Task: find, among 12 crystals of space group Cm that contain arsenic, a crystal whose density is 4.97 g/cm³ (tolerance 0.07 g/cm³). Method: SevenNet-l3i5, program: SevenNet 0.13.0, one candidate per run.

For each candidate, the mean atomic mass is already available:

```
candidate     mean atomic mass (u)
Ge2As2Te4S                    93.1
AlGa2In2As4P                  72.7
Al2AsN                        35.7
Al3Ga3As2P4                   47.0
Bi5SbAs6                     134.7
Ga4In2AsP5                    61.5
Ga5InSb3As2P                  84.1
In4As3P                       89.4
AlGa2In2As5                   77.1
Ga3SbAs2                      80.1
AlGa4Sb2As3                   77.4
Ga4Sb2AsP                     78.5
```

Earlier results for crystals of space group Cm that contain arsenic show that those with a higher mean atomic mass mostly have a higher density. This guides the choice of the next candidate. For AlGa2In2As4P, the first candidate, the calculated density is 4.78 g/cm³. Too low, so a higher mean atomic mass is chosen: AlGa4Sb2As3, at 77.4 u. Result: 4.94 g/cm³. The tolerance is met, and the search ends with this crystal.